# C (P6_3/mmc): setting the ionisation energy by changing the thickness of a hydrogen-capped film with (10-11) faces

This search looks for the thickness of a hydrogen-capped film with (10-11) faces at which the ionisation energy of C (P6_3/mmc) comes to 3.229 eV, within 0.040 eV. Each run uses optB88-vdW in CP2K. All structures come from an earlier relaxation with PBE. Only the values 4.8, 8.7, 12.5 and 16.4 Å can be sampled in the calculations.

The first run, at 12.5 Å, gives 3.337 eV. Too high so far. To find the direction, a second run is made at 8.7 Å, giving 3.554 eV. The last change moved the value away from the target. At 16.4 Å, on the other side, the result is 3.239 eV. This is within the tolerance of the target. The search ends here.

For reference, every run is listed below in the order it was made.

```
thickness (Å)	ionisation energy (eV)
12.5	3.337
8.7	3.554
16.4	3.239
```